**Finding the biaxial strain in the (001) plane that gives AlCo (CsCl type) a target mean nearest-neighbour distance**

We want the mean nearest-neighbour distance of AlCo (CsCl type) to come to 2.433 Å, give or take 0.001 Å, and we look for the biaxial strain in the (001) plane that does this. Each run is a PBEsol calculation in ABINIT 10.8.3. Only -1.6, -0.8, 0, +0.8 and +1.6 % can be chosen as settings for a run.

We start at 0 % and obtain 2.445 Å. The current value is too high, and since stretching a crystal usually moves its atoms apart, we choose -0.8 % for the next run. It yields 2.438 Å.

A straight line through the last two runs reaches the target at about -1.37 %. The nearest setting available is -1.6 %, and it gives 2.433 Å. This matches the target of 2.433 Å within the tolerance, so the search stops after three runs.

The table below lists every run described above, in the order in which it was made.

| strain (%) | mean nearest-neighbour distance (Å) |
|---|---|
| 0 | 2.445 |
| -0.8 | 2.438 |
| -1.6 | 2.433 |